At what biaxial strain in the (010) plane does TiWO5 (Amm2) have a density of 5.829 g/cm³, within 0.020 g/cm³? This is determined by calculation, using r2SCAN in VASP 6.6.1. The settings that can be calculated are -3, -2, -1 and 0 %. Values in between cannot be run.

At -3 % the result is 5.950 g/cm³. With the current result too high, the search moves to -2 %, because stretching a crystal usually lowers its density. The new value is 5.859 g/cm³.

The last step went the right way but not far enough, so the next run was at 0 %. It gives 5.689 g/cm³. With the target bracketed by -2 % and 0 %, the next run was made at -1 %: 5.773 g/cm³. The bracketing settings -2 % and -1 % are neighbours, and neither brings the result within tolerance of the target, which is 5.829 g/cm³. Of the two, -2 % is closer, at 5.859 g/cm³. A linear fit between them meets the target at approximately -1.7 %.